Finding the biaxial strain in the (001) plane that gives Cd4Se3S (P-43m) a chosen mean nearest-neighbour distance

The question is which biaxial strain in the (001) plane brings the mean nearest-neighbour distance of Cd4Se3S (P-43m) to 2.629 Å within 0.001 Å. It is answered by runs with PBE in VASP. Runs are possible only at -0.5, 0, +0.5 and +1 %.

The first run, at 0 %, gives 2.624 Å. So far the value is too low. It is known that stretching a crystal usually moves its atoms apart. This points to +1 % as the next setting. The result is 2.630 Å. With 2.630 Å at +1 %, the target of 2.629 Å is met.